Biaxial strain in the (001) plane as a handle on the Fermi velocity of WMo2 (Fmmm)

Here's the question: at which biaxial strain in the (001) plane does the Fermi velocity of WMo2 (Fmmm) reach 7.72 ×10⁵ m/s, to within 0.02 ×10⁵ m/s? We answer it with PBE calculations in VASP 6.6.1. Here the choice is fixed in advance: a run is possible at -1.5, -0.75, 0, +0.75 and +1.5 % and at no other setting.

First we try +1.5 %, which gives 7.31 ×10⁵ m/s. Look at where we started: an end of the range, and the value was already too low. Only one direction is left, so we go to +0.75 %, which gives 7.42 ×10⁵ m/s.

Drawing a straight line through these two points, the target falls at roughly -1.30 %. We go to -1.5 %, the closest setting we can use, and get 7.73 ×10⁵ m/s. Close enough to 7.72 ×10⁵ m/s, and the search ends after three runs.